This part of the data set records a search for the share of Pd replaced by Pt that brings the lattice parameter c of Cs2Pd3Se4 (Fmmm) to 14.5250 Å, to within 0.0200 Å, using calculations with r2SCAN in GPAW. Because runs are possible only at 0, 33.3, 66.7 and 100 %, any setting outside this list lies beyond what the data set can address.

A first calculation at 100 % returns 14.0975 Å.

The search began at one end of the settings, where the result turned out too low. Only one direction was left open after that, and the following run, at 33.3 %, gave 14.3800 Å.

Moving in the same direction as before, since the previous step fell short, the next run at 0 % yields 14.5170 Å.

As this lies within the tolerance of the target, the search ended at this point.